The density of Mg2CdAsP (Pmm2) is to be brought to 4.358 g/cm³, with a tolerance of 0.004 g/cm³, by varying the strain along [010] under uniaxial stress. All values are obtained from PBEsol calculations in Quantum ESPRESSO. It is assumed that runs are possible at -3.6, -2.4, -1.2 and 0 % and at no other settings.

The first run, at -2.4 %, gives 4.408 g/cm³. It is known that stretching a crystal usually lowers its density. With the current value too high, the setting is therefore moved to -1.2 %, and 4.382 g/cm³ is obtained.

Drawing a straight line through the two most recent results places the target at about -0.1 %. The calculation is carried out at 0 %, the setting closest to this, giving 4.356 g/cm³. This is within the tolerance, and the search is ended.